We searched for the biaxial strain in the (001) plane at which the band gap of Zn2GaPN4 (I-4) equals 2.48 eV to within 0.01 eV. All runs used LDA as implemented in CP2K. The accessible settings are restricted to 0, +1, +2 and +3 %.

The first run, at +1 %, gave 2.59 eV.

The value was too high, but one run cannot show the direction. We therefore ran a second calculation at +2 % and obtained 2.52 eV.

Drawing a straight line through the last two results gives about +2.6 % for the target. The closest setting available, +3 %, gave 2.45 eV.

No available setting meets the tolerance. The results for +2 % and +3 %, two adjacent settings, lie on either side of 2.48 eV. The better of these is +3 %, giving 2.45 eV. Interpolating linearly between them, the target would be reached at about +2.6 %.